### Picking a crystal by elastic constant C33 among crystals of space group I-4m2

The goal is to find, among 12 crystals of space group I-4m2, a crystal whose elastic constant C33 is 412.4 GPa to within 9.0 GPa. The elastic constant C33 was computed with PBE in VASP 6.6.1, candidate by candidate. Here is the formation energy for each candidate, taken from earlier calculations:

```
candidate   formation energy (eV/atom)
In3As2P                          -0.23
GeSnO4                           -1.52
Zn5TeSe2S2                       -0.67
ZrNiPtSi2                        -0.85
Ga3As2P                          -0.36
Cd4HgS5                          -0.53
Al3BiSb2                         -0.08
LaNbSi2O8                        -2.79
Al3As2P                          -0.53
AlGa2As3                         -0.39
ZrGeO4                           -2.44
Ga3AsP2                          -0.39
```

For crystals of space group I-4m2, earlier results suggest that those with a higher formation energy mostly have a lower elastic constant C33. That helps narrow down which candidate to try.

The first calculation is for In3As2P. It gives 74.7 GPa.

That's too low, so next is a crystal with a lower formation energy: LaNbSi2O8, at -2.79 eV/atom. It gives 410.0 GPa.

This crystal fits 412.4 GPa, which means the search is over after two runs.